For YSc2In2N5 (Imm2), which biaxial strain in the (001) plane brings the strain normal to the plane to −0.54 %? We accept a result within 0.10 %. Calculations are done with r2SCAN, using VASP. Only -2, -1, +1 and +2 % can be used as settings.

The first run is at −2 %. It gives 1.19 %.

The value so far is too high. Since a crystal that is stretched in a plane usually gets thinner across it, the next setting is +1 %. It gives −0.53 %.

This is within the tolerance. The search ends after two runs.